**Selecting a crystal by band gap from crystals that contain aluminium**

Which of 10 crystals that contain aluminium has a band gap of 1.031 eV, within 0.060 eV? The band gap is calculated with LDA in ABINIT, one candidate at a time. Structural relaxation preceded these calculations and used r2SCAN.

The table lists the known mean atomic mass of every candidate.

```json
[
  {"candidate": "AlSbO4", "structure": "I-4", "mean atomic mass (u)": 35.5},
  {"candidate": "Al2AsN", "structure": "P-4m2", "mean atomic mass (u)": 35.7},
  {"candidate": "Al4AsP3", "structure": "Amm2", "mean atomic mass (u)": 34.5},
  {"candidate": "ScAl2GaP4", "structure": "Pm", "mean atomic mass (u)": 36.6},
  {"candidate": "ZrAl3", "structure": "I4/mmm", "mean atomic mass (u)": 43.0},
  {"candidate": "Al4As2PN", "structure": "R3m", "mean atomic mass (u)": 37.8},
  {"candidate": "Al3InAs2P2", "structure": "Pmm2", "mean atomic mass (u)": 50.9},
  {"candidate": "Al3GaP4", "structure": "Cm", "mean atomic mass (u)": 34.3},
  {"candidate": "Al3GaInP5", "structure": "R3m", "mean atomic mass (u)": 42.0},
  {"candidate": "AlGa3As3P", "structure": "Cm", "mean atomic mass (u)": 61.5}
]
```

The search is guided by a trend seen in earlier results for crystals that contain aluminium: where the mean atomic mass is higher, the band gap is mostly smaller.

1. The first candidate is ScAl2GaP4, with a band gap of 1.377 eV.
2. Too high, so the search moves to a higher mean atomic mass. The choice is Al3GaInP5, with 42.0 u, which gives 1.053 eV.

Al3GaInP5 meets the target with 1.053 eV, after two runs.